For Cd6TeSe5 (R3), we look for the strain along [0001] under uniaxial stress giving a density of 5.854 g/cm³, accepting results within 0.004 g/cm³. The calculations use bond-order in LAMMPS 22 Jul 2025. No intermediate settings are available, as runs are limited to -2, -1, 0, +1 and +2 %.

A first calculation at +1 % returns 5.789 g/cm³.

Because stretching a crystal usually lowers its density and the current value is too low, the workflow selects 0 % as the next setting. It returns 5.815 g/cm³.

The step was not large enough. Going on to -2 % gives 5.851 g/cm³.

With this value inside the tolerance, the workflow finishes.